Among 10 crystals of space group Cm, one with a formation energy of -2.57 eV/atom (tolerance 0.06 eV/atom) is sought. Each candidate is calculated in turn at the PBE level in VASP.

Values of mean nearest-neighbour distance for each candidate, from earlier calculations, are listed below.

<table>
<tr><th>candidate</th><th>mean nearest-neighbour distance (Å)</th></tr>
<tr><td>LuAlGa2O6</td><td>1.88</td></tr>
<tr><td>HfTi3VN5</td><td>2.08</td></tr>
<tr><td>Hf3NbC2N2</td><td>2.25</td></tr>
<tr><td>TaWMo2P4</td><td>2.46</td></tr>
<tr><td>Ti2Ta4WC7</td><td>2.18</td></tr>
<tr><td>Ta2AsP</td><td>2.55</td></tr>
<tr><td>Al3In2CuO8</td><td>1.90</td></tr>
<tr><td>Ga2In6SbAsP6</td><td>2.52</td></tr>
<tr><td>HfSnS3O</td><td>2.26</td></tr>
<tr><td>Ta5WN3</td><td>2.13</td></tr>
</table>

Earlier results show that formation energies of crystals of space group Cm mostly rise with their mean nearest-neighbour distances. The choice of candidates follows this.

1. The search starts with HfTi3VN5, which gives -1.59 eV/atom.
2. Since the value is above the target, LuAlGa2O6 is chosen next for its smaller mean nearest-neighbour distance of 1.88 Å. It yields -2.55 eV/atom.

The crystal therefore matches the target, and no further candidates are needed.